NaBr (rock salt): setting the minimum direct gap by pressure

At which pressure does the minimum direct gap of NaBr (rock salt) reach 4.14 eV, within 0.01 eV? We answer this with PBEsol calculations in GPAW. Runs are restricted to 0, 0.5, 1, 1.5 and 2 GPa, and no other settings can be requested.

The search begins at 0 GPa, with a result of 4.08 eV.

Since the first run already sat at the end of the range and fell short of the target, only settings on one side are left. Next is 1 GPa: 4.20 eV.

A straight line through the last two runs reaches the target at about 0.50 GPa. The nearest available setting is 0.5 GPa, which gives 4.14 eV.

This is within the tolerance, so the search ends.

The runs discussed on this page are summarised in the table below, in the order they were made.

| pressure (GPa) | minimum direct gap (eV) |
|---|---|
| 0 | 4.08 |
| 1 | 4.20 |
| 0.5 | 4.14 |